This memo describes a search among 12 crystals of space group C2/m for a crystal whose density is 13.791 g/cm³, within 0.300 g/cm³. Each candidate is calculated in turn with PBE in VASP. The known mean atomic mass of all candidates is listed below.

```
candidate	mean atomic mass (u)
Zr2NbN3	52.9
HfIrMo2O8	57.6
Ni3Sn2Sb2	93.9
WSi3O8	33.0
Zr2HfTiS8	55.4
NbV2RuO8	35.3
Mg3Zn2O5	28.4
K2LaLuS4	65.0
Hf6TaB7	94.8
Nb2Mo4N3	68.0
Zr3Ti2N5	43.9
Fe4NiPtIr2	107.7
```

In earlier results for crystals of space group C2/m, the mean atomic mass and the density mostly rise together, so that a higher mean atomic mass tends to mean a higher density. The candidates are picked with this in mind. The first candidate is NbV2RuO8, and its density comes out at 5.524 g/cm³. This is too low, so the next candidate has a higher mean atomic mass: Fe4NiPtIr2, whose mean atomic mass is 107.7 u. It gives 13.799 g/cm³. With this result, the search for a crystal near 13.791 g/cm³ is complete.